### Finding a target degree of spin polarisation near the Fermi level among crystals that contain scandium

Which of 11 crystals that contain scandium has a degree of spin polarisation near the Fermi level of 28.2 %, within 3.0 %? The degree of spin polarisation near the Fermi level is calculated for one candidate at a time, with PBEsol in SIESTA.

The table lists the known mean atomic mass of each candidate:

| candidate | structure | mean atomic mass (u) |
|---|---|---|
| Sc2InCo | P4/mmm | 66 |
| Sc2GaCo | P4/mmm | 55 |
| CaScFe4 | F-43m | 51 |
| Ba2ScRuO6 | Fm-3m | 52 |
| ScNi2RuO6 | R3 | 36 |
| LaScNiO4 | I4mm | 44 |
| LaSc2TiO6 | P-3m1 | 37 |
| ScAl2RuO6 | R3 | 30 |
| Sc2CoPb | P4/mmm | 89 |
| ScVHg | I4mm | 99 |
| La2ScFeSe6 | Fm-3m | 85 |

We can use a trend here. Earlier results for crystals that contain scandium show that the degree of spin polarisation near the Fermi level is mostly lower where the mean atomic mass is higher. This points to the next candidate.

Candidate one is ScNi2RuO6. Its calculated degree of spin polarisation near the Fermi level is 35.4 %.

The value is above the target. Next is LaSc2TiO6, with a higher mean atomic mass of 37 u. It gives 90.8 %.

LaSc2TiO6 did not follow the trend. Its result lies further from the target. Clearly mean atomic mass is only part of the picture. The search goes on. Since we are above the target, we move to a higher mean atomic mass and try La2ScFeSe6, with a mean atomic mass of 85 u. This gives 89.5 %.

That is too high. So a crystal with a higher mean atomic mass comes next: ScVHg, whose mean atomic mass is 99 u. It gives 27.8 %.

This is within the tolerance. It is the crystal we were looking for.